For AlInCu2O4 (P-3m1), we seek the biaxial strain in the (10-10) plane at which the volume per atom comes to 11.99 Å³ within 0.02 Å³, using PBEsol calculations in the unnamed plane-wave code. Calculations are available only at -2, -1, 0, +1 and +2 %, so the answer must be chosen from these settings.

Starting at 0 % gives 11.73 Å³. Because stretching a crystal usually gives it more volume, a value that is too low calls for a move to +1 %. That setting gives 11.85 Å³. A linear estimate from the last two results puts the target at about +2.2 %, so the run is made at +2 %, the closest setting available, and gives 11.98 Å³. With this result inside the tolerance, the search stops.